**Target formation energy within crystals of four elements**

Which of these 8 crystals of four elements has a formation energy of -1.4619 eV/atom, give or take 0.0600 eV/atom? We work through them one by one with PBE runs in Quantum ESPRESSO 7.5. We already have the mean atomic mass for all candidates, listed here:

```json
[
  {"candidate": "Ti2NiCu3W2", "structure": "I4mm", "mean atomic mass (u)": 89},
  {"candidate": "AlGa2InAs4", "structure": "Pm", "mean atomic mass (u)": 73},
  {"candidate": "CaMgAsBr", "structure": "Pmm2", "mean atomic mass (u)": 55},
  {"candidate": "Zn5TeSe2S2", "structure": "I-4m2", "mean atomic mass (u)": 68},
  {"candidate": "Fe2CoNi2Pt3", "structure": "Pmm2", "mean atomic mass (u)": 109},
  {"candidate": "GaInCdO4", "structure": "R3m", "mean atomic mass (u)": 52},
  {"candidate": "NiAgAsI", "structure": "R3m", "mean atomic mass (u)": 92},
  {"candidate": "Rb2TaNbO6", "structure": "P4/mmm", "mean atomic mass (u)": 54}
]
```

Earlier results for crystals of four elements show that those with a higher mean atomic mass mostly have a higher formation energy, which helps pick the next candidate. First candidate: Zn5TeSe2S2, with a formation energy of -0.6700 eV/atom. Too high, so we chose GaInCdO4, with a lower mean atomic mass of 52 u. It gives -1.4764 eV/atom. That settles it: this is the crystal we were looking for.